## Finding a target mean nearest-neighbour distance among crystals that contain aluminium

Among 8 crystals that contain aluminium, one with a mean nearest-neighbour distance of 1.9682 Å ± 0.0300 Å is to be found. PBEsol calculations in VASP are made for one candidate at a time.

For each candidate, the mean atomic mass is known beforehand. These values are listed here.

```
candidate       structure  mean atomic mass (u)
LaAlS3               R-3c                    52
Al2Si2O7             C2/c                    20
AlGaAg2O4            P2/m                    47
Cs3AlO3            P2_1/c                    68
Al3Ga2In6BSb12         P1                    99
Al3B3SbP2N3          P31m                    28
Al4Ga4Sb7As           R3m                    82
Al4NiAgIr2           Cmmm                    82
```

For crystals that contain aluminium, earlier results indicate that the mean nearest-neighbour distance is mostly larger when the mean atomic mass is higher. This trend was applied when selecting candidates. For Al4Ga4Sb7As, the first candidate, a mean nearest-neighbour distance of 2.5976 Å is calculated. Too high a value is found, so the search moves to a lower mean atomic mass. For AlGaAg2O4, with 47 u, 1.9716 Å is obtained. Since the result lies within the tolerance of the target, the search among the crystals is ended here, after two runs.